# Choosing the share of S replaced by Te for a target lattice parameter a in In2S3 (single layer)

For In2S3 (single layer), we search for the share of S replaced by Te that gives a lattice parameter a of 3.9030 Å, with a tolerance of 0.0200 Å. The calculations use PBE in VASP. The available settings are 0, 16.7, 66.7 and 100 %. Nothing in between can be computed.

The first run, at 0 %, gives 3.8437 Å. The first run, at the outermost setting, gave a value that is too low. With that, the search can only move in one direction. Next comes 16.7 %, with a result of 3.9026 Å. This is within the tolerance of the target, so the search stops here.